## Screening hydrogen interstitials in crystals that contain carbon for a given defect formation energy

Target: a defect formation energy of 1.9 eV, within 0.1 eV. Candidates: 13 hydrogen interstitials in crystals that contain carbon. Method: PBE in the unnamed code, one candidate per run.

Each candidate has a maximum shift of a host atom from earlier calculations. These are listed below.

```
candidate  crystal structure                            defect  max. shift of a host atom (Å)
Nb2CN                   P3m1  H interstitial, cell of 37 atoms                          0.116
Si4SnC5                 P3m1  H interstitial, cell of 41 atoms                          0.272
Ti3WCN                  Imm2  H interstitial, cell of 31 atoms                          0.017
C                    diamond  H interstitial, cell of 33 atoms                          0.356
W5Mo2C7                   Cm  H interstitial, cell of 43 atoms                          0.068
SiC                 wurtzite  H interstitial, cell of 49 atoms                          0.039
NbC                NiAs type  H interstitial, cell of 37 atoms                          0.085
Si5GeC4                  I-4  H interstitial, cell of 41 atoms                          0.712
WMoC                   I-4m2  H interstitial, cell of 31 atoms                          0.044
GeC                 wurtzite  H interstitial, cell of 49 atoms                          0.449
TaMoC2                 P-6m2  H interstitial, cell of 37 atoms                          0.057
Re2C                P6_3/mmc  H interstitial, cell of 25 atoms                          0.025
NbMo2CN2                P3m1  H interstitial, cell of 25 atoms                          0.040
```

The choice of the next candidate follows a trend from earlier results for hydrogen interstitials in crystals that contain carbon: where the maximum shift of a host atom is larger, the defect formation energy is mostly higher as well.

First, the H interstitial in C is calculated. Result: 5.0 eV. Too high. A crystal with a smaller maximum shift of a host atom is chosen, the H interstitial in Ti3WCN (0.017 Å), and gives −0.5 eV. A straight line through the two latest results gives a maximum shift of a host atom of about 0.165 Å. The H interstitial in Nb2CN comes nearest with 0.116 Å, and its result is −0.4 eV. Below target, so the next candidate is the H interstitial in Si4SnC5, with a larger maximum shift of a host atom of 0.272 Å. It gives 1.9 eV. This crystal is the one sought, and the search stops after four runs.